The biaxial strain in the (110) plane at which GaN (zinc blende) attains a given mean nearest-neighbour distance

The question is at which biaxial strain in the (110) plane the mean nearest-neighbour distance of GaN (zinc blende) reaches 1.953 Å, within 0.001 Å. Calculations with PBEsol in VASP 6.6.1 answer it. Runs could be performed at 0, +1, +2 and +3 % and at no other settings.

The first run, at 0 %, gives 1.947 Å. It is known that stretching a crystal usually moves its atoms apart. As the current value is too low, the next run uses +2 % and gives 1.958 Å. A linear estimate from the last two runs puts the target near +1.1 %. The closest setting available is +1 %, which gives 1.952 Å. This falls within the tolerance, which concludes the search.

The runs described above are listed below in the order in which they were made.

\begin{tabular}{lr}
\hline
strain (\%) & mean nearest-neighbour distance (Å) \\
\hline
0 & 1.947 \\
2 & 1.958 \\
1 & 1.952 \\
\hline
\end{tabular}